Using PBEsol in VASP, we look for the pressure that brings the lattice parameter a of CuAg2Sn (P3m1) to 2.984 Å, within 0.004 Å. Runs are available at 0, 2, 4, 6 and 8 GPa and at no other setting, so the answer must be one of these.

We start with 0 GPa and obtain 3.034 Å.

The value so far is too high. Since pressure usually shortens the lattice parameters, we move to 4 GPa, which gives 2.985 Å.

This is within the tolerance, so the search stops here.